Among 9 crystals of space group P3m1 that contain carbon, we look for one whose Debye temperature comes to 567 K, allowing 10 K. The Debye temperature is obtained with PBE in the unnamed code, candidate by candidate.

As a starting point, the volume per atom of each candidate is taken from earlier calculations and shown in the table.

```
candidate  volume per atom (Å³)
Nb2WCN2                   10.84
NbSiC2                    12.36
MoSiC2                    11.73
WSi3C4                    11.13
SiC7                       6.87
Si5C                      16.99
NbMo3C2N2                 10.51
ZrSnC2                    16.52
In2CO                     17.06
```

Previous results for crystals of space group P3m1 that contain carbon indicate that a larger volume per atom mostly comes with a lower Debye temperature. Candidates are chosen with this in mind.

The search starts with SiC7. Its Debye temperature is 1704 K. Being too high, the value points to a larger volume per atom. Accordingly, In2CO (17.06 Å³) is calculated next, giving 301 K. With the last value too low, ZrSnC2 is taken next, as its volume per atom (16.52 Å³) is smaller. The calculation yields 409 K. Below the target as it is, this result calls for a crystal with a smaller volume per atom. The choice falls on NbSiC2, with 12.36 Å³, which gives 565 K. This crystal is the one sought, and the search ends after four runs.